To find which of 14 crystals of space group P-6m2 that contain gold had a mean nearest-neighbour distance of 2.73 Å (tolerance 0.01 Å), I calculated the mean nearest-neighbour distance candidate by candidate using UPET 0.3.1 with PET-OMAD-S.

Here is the mean atomic mass for each candidate, which was known beforehand.

```
candidate,mean atomic mass (u)
In2Ag3Au3,143
ZnAu3,164
AuBiS2,118
In2Ag3Au,125
AgAu2Sn,155
Ag3Au3Sn2,144
Y2AuP3,78
HfGaAu,148
LiCuAu2Se2,104
InCuAu2,143
Mg4AuAs3,65
InAu2Sn,157
Cu3AuSn4,108
Au2SnBi,180
```

Among crystals of space group P-6m2 that contain gold, earlier results showed mean atomic mass and mean nearest-neighbour distance mostly rising together: a higher mean atomic mass usually meant a larger mean nearest-neighbour distance. This guided the choice.

I started with LiCuAu2Se2, which gave 2.66 Å. Too low, so I moved to a higher mean atomic mass and tried AuBiS2, whose mean atomic mass is 118 u. The result was 2.39 Å. The step to AuBiS2 led away from the target, against expectation, so the mean atomic mass did not tell the whole story. The search continued. Since the value was too low, I went for Au2SnBi, with a higher mean atomic mass of 180 u. It came out at 2.83 Å. Joining the last two results with a straight line gave about 166 u for the mean atomic mass needed. I picked ZnAu3 (164 u), the nearest one left, and got 2.72 Å. Since that was close enough to 2.73 Å, this crystal was the one sought.